I look for the biaxial strain in the (001) plane that gives PtRu2W (Amm2) a density of 17.197 g/cm³, within 0.030 g/cm³. Method: PBEsol, run in VASP. I can only run the calculation at -3, -2, -1 and 0 %.

Starting point 0 %. Result: 16.838 g/cm³.

Current result: too low. Because stretching a crystal usually lowers its density, the next setting is -2 %. It gives 17.183 g/cm³. That meets the target of 17.197 g/cm³, and I end the search.